This section searches 10 crystals that contain indium for one with a band gap of 0.74 eV, to within 0.04 eV. Candidates are calculated one at a time with r2SCAN in GPAW 26.7.0. Structural relaxation had been carried out with PBE before the properties were calculated.

The following table gives the mean atomic mass of each candidate, which is known beforehand.

```json
[
  {"candidate": "In2Cu2Te3S (C2)", "mean atomic mass (u)": 96.45},
  {"candidate": "Ga3In3AsP5 (P3m1)", "mean atomic mass (u)": 65.29},
  {"candidate": "In4Sb2AsP (Pm)", "mean atomic mass (u)": 101.09},
  {"candidate": "In2AsP (P3m1)", "mean atomic mass (u)": 83.88},
  {"candidate": "Sc3InC (Pm-3m)", "mean atomic mass (u)": 52.34},
  {"candidate": "Sc5InN6 (P2/m)", "mean atomic mass (u)": 35.30},
  {"candidate": "ScAlIn2N4 (Cm)", "mean atomic mass (u)": 44.70},
  {"candidate": "LiIn2Ru (Heusler)", "mean atomic mass (u)": 84.41},
  {"candidate": "VInC2 (R3m)", "mean atomic mass (u)": 47.45},
  {"candidate": "AgInTe2 (R3m)", "mean atomic mass (u)": 119.47}
]
```

Earlier results for crystals that contain indium indicate that a higher mean atomic mass mostly goes together with a smaller band gap. The choice of candidates was based on this. As a starting point, Sc5InN6 is calculated, giving a band gap of 0.95 eV. With the result too high, VInC2 is chosen next for its higher mean atomic mass of 47.45 u. It gives 0.72 eV. The search is complete with VInC2, which reaches 0.72 eV and so meets the target of 0.74 eV after two runs.